To establish the biaxial strain in the (001) plane at which the volume per atom of BeCl2 (Ibam) equaled 22.44 Å³ to within 0.07 Å³, a series of rVV10 calculations was run in Quantum ESPRESSO 7.5. Only the settings 0, +1.2, +2.4 and +3.6 % were available for the calculations.

The search began at 0 %, which gave 21.46 Å³. Because stretching a crystal usually gives it more volume and the last result was too low, the search proceeded to +2.4 %. This run gave 22.43 Å³. The target of 22.44 Å³ was thus met within the tolerance, and no further runs were made.